### Biaxial strain in the (001) plane and the strain normal to the plane of Si4Ge5Sn (Imm2)

This section determines, by PBEsol calculations in VASP 6.6.1, the biaxial strain in the (001) plane for which the strain normal to the plane of Si4Ge5Sn (Imm2) is -0.63 %, within 0.20 %. Results may be obtained at -2, -1, +1 and +2 %, but not at intermediate or other settings.

The first run, at -1 %, gives 0.82 %. At this stage the result was too high. It is known that a crystal that is stretched in a plane usually gets thinner across it. Accordingly, the search moved to +2 %, where the calculated value was -1.55 %. Drawing a straight line through the two latest results gives about +0.8 % for the target. The run is made at +1 %, the nearest available setting, and yields -0.76 %. This result lies within the tolerance, and the search ended.